## A target minimum direct gap among crystals of space group Cm

Goal: find, among 15 crystals of space group Cm, a crystal whose minimum direct gap is 0.982 eV within 0.040 eV. Calculations use LAK in VASP, one candidate at a time. No relaxation was part of these runs. The structures had already been relaxed with PBE+D3(BJ).

Below, each candidate with its mean atomic mass, which is known beforehand.

```
candidate      mean atomic mass (u)
Sc2BiSbTe2Se4                    99
WMoS4                            68
SnSeS                            77
Mo2TeSe2S                        85
Sb2As2Te3S3                      87
MoSeS                            69
WMo2S6                           63
Sc2Sb2Te3S3                      81
BiSbS3                           85
WMoTe2S2                        100
In6Se5S                          93
Bi2Sb2Te3Se3                    128
GaIn3TeSe3                       97
Ga2Sb2Te3S3                      86
ZrHfSe2S2                        82
```

Guiding the choice: in earlier results for crystals of space group Cm, those with a higher mean atomic mass mostly had a smaller minimum direct gap.

For Sc2Sb2Te3S3, the first candidate, the calculated minimum direct gap is 1.055 eV.

With the value too high, Mo2TeSe2S comes next for its higher mean atomic mass of 85 u, and it gives 0.840 eV.

The linear estimate from the last two results is a mean atomic mass of about 82 u. Of the crystals left, ZrHfSe2S2, at 82 u, is nearest, and it gives 0.954 eV.

Found it. This crystal meets the tolerance after three runs.